# Target band gap of Sc3AlN4 (Pm): scan over strain along [100] under uniaxial stress

Calculations with PBE in VASP were run for Sc3AlN4 (Pm) to find the strain along [100] under uniaxial stress giving a band gap of 1.45 eV, within 0.02 eV. Runs could be carried out only at 0, +1, +2 and +3 %.

At 0 %, the first calculation gave 1.05 eV. The opening run sat at one end of the range of settings, and its result was too low. That left settings on one side only, and the run at +1 % that followed gave 1.16 eV. A straight line through the last two runs reached the target at about +3.6 %. The nearest available setting was +3 %, which gave 1.46 eV. This met the requirement, and no further runs were made.